**The band gap of crystals that contain magnesium and the search for a target value**

We look among 9 crystals that contain magnesium for one with a band gap of 8.20 eV, within 0.10 eV. The band gap is calculated with PBE+D3(BJ) in VASP, one candidate after another.

As a starting point, earlier calculations supply the formation energy of each candidate, summarised below.

| candidate | structure | formation energy (eV/atom) |
|---|---|---|
| Mg2PBr | R3m | -0.79 |
| MgCuPBr | R3m | -0.58 |
| Mg4Pb2I11Br | Pm | -1.23 |
| MgSnAs2 | R3m | -0.22 |
| MgZnSn2O4 | I4mm | -1.48 |
| Sr2MgFe2Sb2O8 | I4/mmm | -1.78 |
| MgB2F8 | P-3m1 | -3.04 |
| MgHgSe2 | P-6m2 | -0.55 |
| Mg2SbBr | R3m | -0.56 |

For crystals that contain magnesium, earlier results indicate that the band gap is mostly smaller where the formation energy is higher. The choice of candidates follows this trend. The search opens with MgSnAs2, which gives 0.00 eV. Too low. Following the rule of thumb, we move to a lower formation energy and calculate MgB2F8 (-3.04 eV/atom), which gives 8.20 eV. This value lies within the tolerance of the target, so this crystal is the one we were looking for.